To establish the strain along [001] under uniaxial stress at which the band gap of Hf2GeN4 (I-42d) equaled 1.512 eV to within 0.007 eV, a series of LDA calculations was run in VASP. Only the settings -2.4, -1.2, 0, +1.2 and +2.4 % were available for the calculations.

At 0 %, the initial run resulted in 1.451 eV. The first value was too low. To find the direction of change, a run at +1.2 % was added, yielding 1.482 eV. A straight line through the last two runs reached the target at about +2.4 %. The nearest available setting, +2.4 %, gave 1.512 eV. With this value within the tolerance, the search ended.